# Finding a suitable minimum direct gap among crystals that contain phosphorus

One by one, 10 crystals that contain phosphorus are calculated with WC in SIESTA 5.4.2, with the goal of finding a minimum direct gap of 0.18 eV within 0.04 eV.

The mean nearest-neighbour distance of every candidate is already known from earlier calculations and is collected below.

```
candidate         mean nearest-neighbour distance (Å)
GaInP2 (R3m)                                   2.4186
AlInSbP (P-4m2)                                2.5549
Ga6AsP5 (C222)                                 2.3805
Al2GaAsP2 (P3m1)                               2.3917
Li2P2C (I4/mmm)                                2.0434
Ga4AsP3 (Pm)                                   2.3784
BP (wurtzite)                                  1.9679
GaInP2 (P-4m2)                                 2.4345
Na3P (P6_3/mmc)                                2.8838
Al2GaAsP2 (Imm2)                               2.3959
```

Earlier results give a useful pointer here: among crystals that contain phosphorus, those with a larger mean nearest-neighbour distance tend, in most cases, to have a smaller minimum direct gap.

Starting with GaInP2 (R3m), we obtain a minimum direct gap of 0.66 eV. Since the value is too high, we move to a crystal with a larger mean nearest-neighbour distance, namely AlInSbP at 2.5549 Å. Its result is 0.17 eV. The search thus ends with this crystal, which matches the target of 0.18 eV within the tolerance. In total it took two runs.